We want the strain along [111] under uniaxial stress at which ZnS (zinc blende) has a volume per atom of 19.010 Å³, give or take 0.020 Å³. I used PBEsol in Quantum ESPRESSO 7.5 to find it. Any run would have to use one of -2, -1, 0, +1 and +2 %.

Starting at +1 %, I got 19.261 Å³. The current value is too high. The relevant fact here is that stretching a crystal usually gives it more volume. Following it, the next setting is -1 %. That run gives 19.068 Å³. The linear estimate from the last two runs is about -1.6 %. I used -2 %, the closest setting, and got 18.999 Å³. That is close enough to the target of 19.010 Å³, and I stopped there.